Matching a wanted effective electron mass within crystals of space group Cm

We search 15 crystals of space group Cm for an effective electron mass of 0.14 mₑ, within 0.01 mₑ. Each candidate is calculated in turn with PW91 in SIESTA. The crystal structures had been relaxed with PBE before these calculations. For each candidate, the band gap is known from earlier work. The table collects these results.

| candidate | band gap (eV) |
|---|---|
| ScAlGa2In2N6 | 1.27 |
| Si9Ge5 | 0.58 |
| ZnSn2PbO6 | 1.95 |
| MgZnO2 | 1.98 |
| ScGa3O6 | 2.43 |
| Si3Sn2C5 | 1.10 |
| In2Cd3GeO8 | 0.30 |
| AlInO3 | 1.51 |
| Ga3InO6 | 1.54 |
| AlGa2As3 | 0.56 |
| AlGa4As5 | 0.46 |
| ScAl3In2N6 | 1.76 |
| AlGa3O6 | 2.36 |
| Al6Sb3AsP2 | 0.44 |
| Zn2Cd2HgS5 | 1.04 |

Earlier work on crystals of space group Cm shows a trend. A larger band gap mostly comes with a larger effective electron mass. The next candidate is chosen with this in mind.

1. The first candidate is Si3Sn2C5. Its effective electron mass comes out at 0.30 mₑ.
2. Too high. The next candidate should have a smaller band gap. In2Cd3GeO8, at 0.30 eV, gives 0.12 mₑ.
3. By a straight line through the last two results, the target needs a band gap of about 0.39 eV. We pick Al6Sb3AsP2, whose band gap of 0.44 eV is closest. It gives 0.14 mₑ.

This meets the target of 0.14 mₑ, so the search ends here.